Determination of the pressure at which NbPtSe4 (P2/m) attains a specified mean nearest-neighbour distance

At which pressure does the mean nearest-neighbour distance of NbPtSe4 (P2/m) come to 2.5391 Å, to within 0.0009 Å? This is answered here by PBE+D3(BJ) calculations using GPAW 26.7.0. Calculations are available only at the settings 0, 2, 4 and 6 GPa.

A first calculation is made at 0 GPa, with the result 2.5534 Å.

A value that is too high has been obtained up to this point. Given that pressure usually brings the atoms closer together, the next run is made at 4 GPa. The result is 2.5395 Å. With this result inside the tolerance, the search is complete after two runs.